This search looks for a minimum direct gap of 4.0 eV, within 0.1 eV, among 12 crystals that contain zirconium. Each candidate is calculated in turn, using PBE in Quantum ESPRESSO 7.5. The structures used here come from an earlier relaxation with LDA.

The mean atomic mass is already known for each candidate:

| candidate | structure | mean atomic mass (u) |
|---|---|---|
| Zr2HfO6 | Immm | 50.8 |
| ZrHfPb2O6 | Pmm2 | 78.0 |
| ZrO2 | P4_2/nmc | 41.1 |
| ZrTiPb2O6 | Pmm2 | 64.9 |
| ZrHfNi2Sn2 | R3m | 104.1 |
| ZrSnPb2O6 | P4/mmm | 72.0 |
| ZrSnPb2O6 | P4mm | 72.0 |
| ZrHf3O8 | C2/m | 62.9 |
| ZrHfSiGeO8 | I-4m2 | 41.5 |
| ZrSnPb2O6 | R3m | 72.0 |
| Zr2SN2 | P6_3/mmc | 48.5 |
| ZrTiPb2O6 | P4/mmm | 64.9 |

Earlier results for crystals that contain zirconium show that those with a higher mean atomic mass mostly have a smaller minimum direct gap. This guides the choice.

We start with ZrSnPb2O6 (R3m). It gives 3.0 eV.

Below the target, so we move to a lower mean atomic mass. ZrHf3O8 has 62.9 u and gives 4.0 eV.

This is the crystal the search looked for.